Density of GaN (wurtzite) as a function of biaxial strain in the (0001) plane

The question considered here is at which biaxial strain in the (0001) plane the density of GaN (wurtzite) reaches 5.845 g/cm³, to within 0.010 g/cm³. It is answered by calculations with PBE in the unnamed plane-wave code. Only the settings -1.5, -0.75, 0, +0.75 and +1.5 % are accessible to calculation.

Starting at 0 %, one obtains 5.912 g/cm³. At this stage the result is too high. It is known that stretching a crystal usually lowers its density, and the search therefore moves to +0.75 %, where the value is 5.844 g/cm³. The result is thus close enough to the target, and the search is complete after two runs. Interpolated between the runs, the exact target of 5.845 g/cm³ lies at approximately +0.739 %.